The aim is to find the biaxial strain in the (110) plane at which the in-plane stress of AlSb (zinc blende) reaches 1.798 GPa, within 0.300 GPa. Calculations with PBEsol in Quantum ESPRESSO answer this. Each calculation must use one of the settings -3, -1.5, +1.5 and +3 %. Settings outside this list are not available.

At -3 %, the result is -3.338 GPa. The last result was too low. The correction follows from the fact that more stretching needs more tensile stress. The next run was made at +1.5 %. This gave 1.599 GPa. This result lies within the tolerance, so the search ends here.